# A survey of crystals of four elements for a chosen effective electron mass

The task is to find, among 10 crystals of four elements, a crystal with an effective electron mass of 0.43 mₑ, give or take 0.01 mₑ. Calculations with PBEsol, carried out in CP2K 2026.2, are made for one candidate after another. Before these calculations, the crystal structures had been relaxed with a different method, namely HSE06. Before the search begins, it helps to recall the band gap of each candidate, which earlier calculations have already provided. These values are given in the following table.

```
candidate   structure  band gap (eV)
RbK2Nb3O9        P3m1           2.55
Cd4SiSnO8        P2/m           0.55
LaLuAl2O6      P4/mmm           3.06
Zn2GeSnO6          R3           1.83
LuYAl2O6       P4/mmm           2.87
Ba3Zr2HfO9      P-3m1           3.18
HfCd4SiO8        P2/m           1.06
Cd4SiGeO8        P2/m           0.74
SiGe2Sn3N8         Cm           0.89
LuAl2BiO6      P4/mmm           2.67
```

Since earlier results for crystals of four elements show that a larger band gap mostly goes with a larger effective electron mass, the band gap of each candidate serves as a guide in choosing which one to try. Taking SiGe2Sn3N8 first, we obtain 0.16 mₑ. Because the last value is too low, the next candidate should have a larger band gap. Zn2GeSnO6, at 1.83 eV, is chosen and yields 0.20 mₑ. That result is too low, so a crystal with a larger band gap comes next: LuYAl2O6, whose band gap is 2.87 eV. It gives 0.43 mₑ. This crystal is therefore the one the search was looking for.